# A worked search: the longitudinal speed of sound of crystals of space group P4/mmm

Which of 11 crystals of space group P4/mmm had a longitudinal speed of sound of 6.500 km/s, within 0.060 km/s? To find out, we calculated the longitudinal speed of sound of one candidate at a time, using CHGNet 0.3.0 in the chgnet package.

The mean atomic mass of each candidate was known beforehand and is listed below.

| candidate | mean atomic mass (u) |
|---|---|
| LaHf2CuO6 | 65.5 |
| NiSi | 43.4 |
| Sr2HfMnO6 | 50.5 |
| SrTiFe2O6 | 34.3 |
| KZr2BiO6 | 52.7 |
| Sr2TiMnO6 | 37.4 |
| SrCuO2 | 45.8 |
| CrReO6 | 41.8 |
| SrCaAl2O6 | 27.8 |
| Sr2ZrMnO6 | 41.7 |
| BaSrHf2O6 | 67.8 |

Among crystals of space group P4/mmm, a higher mean atomic mass had mostly gone together with a lower longitudinal speed of sound in earlier results. This pattern helped us decide which candidate to try.

We started with NiSi. Its longitudinal speed of sound was 5.942 km/s.

Since the value was too low, the next candidate needed a lower mean atomic mass. We took SrTiFe2O6 (34.3 u), which gave 7.417 km/s.

The last two results defined a straight line, which met the target at a mean atomic mass of about 40.0 u. We chose Sr2ZrMnO6 (41.7 u) as the closest match and obtained 6.508 km/s.

Since this matched the target of 6.500 km/s closely enough, we had found the crystal we wanted.